Which thickness of a film with (110) faces gives HgS (zinc blende) the wanted band gap

At which thickness of a film with (110) faces does the band gap of HgS (zinc blende) reach 0.236 eV, within 0.070 eV? We answer this with PBEsol calculations in SIESTA 5.4.2. The available runs cover 4.2, 10.4, 16.6 and 22.9 Å and no other settings.

The first run, at 4.2 Å, gives 1.652 eV. An extreme setting gives the first value, and that value is too high. The search therefore continues on the one remaining side with 16.6 Å, which returns 0.466 eV. The last step moved in the right direction but not far enough, so the next run goes further, to 22.9 Å. It gives 0.268 eV. That is within the tolerance, which ends the search after three runs.

The runs described above appear below in the order in which they were carried out.

```
thickness (Å)  band gap (eV)
4.2                    1.652
16.6                   0.466
22.9                   0.268
```